# Matching a wanted shear modulus among crystals of space group P2_1/c that contain sulfur

The question is which of 10 crystals of space group P2_1/c that contain sulfur reaches a shear modulus of 113 GPa, within 3 GPa. We answer it by calculating one candidate after the other with PET-OMAD-S in UPET 0.3.1. Earlier calculations have already provided the volume per atom for all candidates. They are collected in the following table.

| candidate | volume per atom (Å³) |
|---|---|
| FeAsS | 13.9 |
| RuAsS | 15.9 |
| OsAsS | 16.2 |
| Pt5S4 | 16.4 |
| TaInSe2S2 | 21.1 |
| Ca2ZrSnS6 | 21.6 |
| MgBeS4 | 16.0 |
| ZrS2 | 19.8 |
| HfS2 | 19.4 |
| PdSeS | 20.2 |

We let earlier results for crystals of space group P2_1/c that contain sulfur guide the choice. In those, a larger volume per atom mostly came with a lower shear modulus.

The first candidate is HfS2, and its shear modulus comes out as 43 GPa.

We fall short of the target, so the next candidate is FeAsS, with a smaller volume per atom of 13.9 Å³. Its result is 111 GPa.

This crystal meets the requirement, which completes the search.